This search identifies, among 11 crystals that contain tungsten, a crystal whose minimum direct gap equals 3.76 eV within 0.04 eV, calculating one candidate at a time (HSEsol, the unnamed code). Before these calculations, each structure was relaxed with PBE+D3(BJ). The mean atomic mass, already known, is listed for each candidate:

| candidate | mean atomic mass (u) |
|---|---|
| CrWO6 (Pm) | 41.5 |
| WTeS (R3m) | 114.5 |
| WS2 (R3m) | 82.7 |
| WMoO4 (Cm) | 57.3 |
| W2Se3S (P-6m2) | 106.1 |
| WTeS (P6_3mc) | 114.5 |
| W2TeS3 (P3m1) | 98.6 |
| WSeS (R3m) | 98.3 |
| W2Mo2SeS7 (Pm) | 71.9 |
| W4S3O5 (Cm) | 76.0 |
| WMoS4 (C2/m) | 68.0 |

Earlier results for crystals that contain tungsten show that a higher mean atomic mass mostly goes with a smaller minimum direct gap, which guides the choice.

The first candidate, WTeS (R3m), gives 1.97 eV. Since the value lies below the target, we turn to CrWO6, whose mean atomic mass is lower at 41.5 u. It gives 3.76 eV. This crystal fulfils the requirement, and the search is complete after two runs.